This section determines the biaxial strain in the (0001) plane at which RbC8 (P6/mmm) attains a volume per atom of 14.2 Å³, with a tolerance of 0.1 Å³. All runs use PBE in Quantum ESPRESSO. Only the settings -1.5, 0, +1.5 and +3 % can be computed.

At +1.5 %, the calculation yields 13.9 Å³. The current value is too low. Since stretching a crystal usually gives it more volume, the setting should move accordingly. The next run uses +3 %. Its value is 14.2 Å³. The result falls within the tolerance around the target. The search is complete after two runs.